Calculations with PBEsol in VASP are used to find a suitable biaxial strain in the (111) plane for LaAlO3 (cubic perovskite). The target is an in-plane stress of -5.80 GPa. The tolerance is 1.00 GPa. The available settings are limited to -2.4, -1.2, +1.2 and +2.4 %.

A first calculation is made at -2.4 %. It returns -12.61 GPa. The current value is too low. It is known that more stretching needs more tensile stress. The search therefore moves to +1.2 %, which gives 5.42 GPa. A linear estimate from the last two runs puts the target near -1.0 %. The closest setting that can be used is -1.2 %. It gives -5.99 GPa. The result matches the target of -5.80 GPa within the tolerance. No further runs are needed.

The following table summarizes every run. Rows follow the order in which the runs were made.

\begin{tabular}{lr}
\hline
strain (\%) & in-plane stress (GPa) \\
\hline
-2.4 & -12.61 \\
1.2 & 5.42 \\
-1.2 & -5.99 \\
\hline
\end{tabular}